Tuning the density of Si3GeO8 (Pmmm) by biaxial strain in the (001) plane

This memo reports a search for the biaxial strain in the (001) plane at which Si3GeO8 (Pmmm) has a density of 4.80 g/cm³, to within 0.01 g/cm³. All runs use PET-OMAD-S+D3(BJ) in UPET. Only the following settings can be checked: 0, +0.8, +1.6 and +2.4 %.

Run 1 was made at 0 % and gave 4.84 g/cm³. Current result: too high. It is known that stretching a crystal usually lowers its density. That points to +0.8 %, which gives 4.78 g/cm³. For the neighbouring settings 0 % and +0.8 %, the results sit on either side of 4.80 g/cm³, but neither lies within tolerance. The search closes here without a match. Nearest is +0.8 % at 4.78 g/cm³, and linear interpolation suggests about +0.53 %.